Which of 9 crystals that contain hafnium has a formation energy of -0.814 eV/atom, within 0.060 eV/atom? The formation energy is calculated for one candidate at a time, with PET-MAD-S 1.6 in UPET. Listed below, for each candidate, is the mean nearest-neighbour distance as obtained in earlier calculations.

| candidate | structure | mean nearest-neighbour distance (Å) |
|---|---|---|
| ScHf5 | P-62m | 3.1399 |
| Zr2HfTiS8 | C2/m | 2.4959 |
| HfAuGe | I4/mmm | 2.6918 |
| CaHfN2 | R-3m | 2.2912 |
| Zr2HfCN2 | I4/mmm | 2.2859 |
| Zr2HfMoF12 | R-3m | 2.0288 |
| HfTaIr6 | Fm-3m | 2.7725 |
| Hf3Nb5C2N6 | Amm2 | 2.2064 |
| HfTiSn2S8 | C2/m | 2.5005 |

Earlier results for crystals that contain hafnium show that those with a larger mean nearest-neighbour distance mostly have a higher formation energy. This was used to guide the choice of candidates.

First, Zr2HfTiS8 is calculated, giving a formation energy of -1.744 eV/atom. With the result too low, HfTaIr6 is taken next, as its mean nearest-neighbour distance of 2.7725 Å is larger. It gives -0.800 eV/atom. HfTaIr6 gives -0.800 eV/atom and thus meets the target of -0.814 eV/atom, after two runs in total.